We search 12 crystals that contain aluminium for one with a band gap of 1.872 eV, within 0.090 eV, and calculate each candidate in turn with PBEsol in SIESTA. All structures come from a prior relaxation with PBE.

Below, each candidate comes with its known mean atomic mass.

| candidate | mean atomic mass (u) |
|---|---|
| Al4As2PN (Cm) | 37.8 |
| Al3GaPN3 (P6_3mc) | 28.0 |
| AlGaSnO5 (P2/m) | 36.9 |
| Sc2AlIn2N5 (I4mm) | 41.7 |
| Al2Mo (I4_1/amd) | 50.0 |
| AlFeNiPt (F-43m) | 84.2 |
| ScAlO3 (R3c) | 24.0 |
| ScAl2BN4 (P3m1) | 20.7 |
| TiAlCN (R3m) | 25.2 |
| Sc2Al3CuO8 (P1) | 25.9 |
| AlGaAsN (P3m1) | 46.4 |
| Al3InP4 (P3m1) | 40.0 |

Earlier results for crystals that contain aluminium show that those with a higher mean atomic mass mostly have a smaller band gap. We use this to guide the choice.

The first candidate is ScAlO3, and its band gap comes out as 4.643 eV.

This is too high, so we move to a crystal with a higher mean atomic mass: Al2Mo, with 50.0 u. It gives 0.000 eV.

A straight line through the last two results puts the target at a mean atomic mass of about 39.5 u. Of the crystals left, Al3InP4 comes nearest, with 40.0 u. It gives 1.397 eV.

From the last two points, a straight line gave about 36.6 u for the mean atomic mass at the target. AlGaSnO5, with 36.9 u, was nearest among those left and gave 1.825 eV.

This crystal matches the target of 1.872 eV, and the search ends.